The question here was which of the 11 crystals of space group Cm reaches a bulk modulus of 74.79 GPa to within 5.00 GPa. I used PBE in Quantum ESPRESSO and calculated the candidates one after the other. For each candidate, the volume per atom is known from earlier calculations, as shown in the following table.

```
candidate,volume per atom (Å³)
B4PN3,7.3
AlGaInP3,22.5
Al4AsP3,21.5
NaSiGeN3,11.7
LiSiGeN3,10.7
Nb2AsP3,16.7
YAlGaN3,13.1
Sc2AlGaN4,10.4
CsRbNa2H4O4,18.6
MgZn4CdO6,13.0
MgZn2CdO4,13.4
```

Since earlier results for crystals of space group Cm show that a larger volume per atom mostly means a lower bulk modulus, I used the volume per atom to decide where to look next. I started with B4PN3, which gave 276.95 GPa. Since the result was above the target, I moved to a larger volume per atom and tried Al4AsP3 (21.5 Å³), which gave 78.45 GPa. That meets the target of 74.79 GPa within the tolerance, so this is the crystal I wanted, found after two runs.